Which of the crystals of the CdI2 type has the wanted Fermi velocity

Among 10 crystals of the CdI2 type, which has a Fermi velocity of 9.9 ×10⁵ m/s? We accept a deviation of 0.1 ×10⁵ m/s. The Fermi velocity comes from r2SCAN calculations in the unnamed plane-wave code, one candidate at a time. Each candidate's mean nearest-neighbour distance, taken from earlier calculations:

```
candidate	mean nearest-neighbour distance (Å)
Al2Co	2.45
Ta2B	2.25
Mo2C	2.11
V2B	2.10
AsTe2	2.94
In2Ni	2.64
TiMo2	2.69
TaRe2	2.72
Nb2B	2.26
CaSi2	2.61
```

For crystals of the CdI2 type, earlier results show that a larger mean nearest-neighbour distance mostly goes with a higher Fermi velocity. This guides the choice. Starting with Nb2B, we obtain 4.0 ×10⁵ m/s. This lies below the target. We move to a larger mean nearest-neighbour distance and pick AsTe2 (2.94 Å). It gives 9.9 ×10⁵ m/s. So this crystal is the one. The search took two runs.